The aim is to find the pressure at which Al2GaCu2 (P3m1) reaches a density of 5.817 g/cm³, to within 0.020 g/cm³. We use PBEsol calculations, run in VASP. We can only run the calculation at 0, 2, 4, 6 and 8 GPa.

At 0 GPa, the first run gives 5.723 g/cm³. With the value too low at this point, the physics helps: pressure raises the density. Following that, the next setting is 4 GPa, which gave 5.926 g/cm³. Following a straight line through the last two runs, the target falls at about 1.9 GPa. So the next run is at 2 GPa, the nearest available setting, giving 5.828 g/cm³. This is close enough to the target of 5.817 g/cm³, and the search ends after three runs.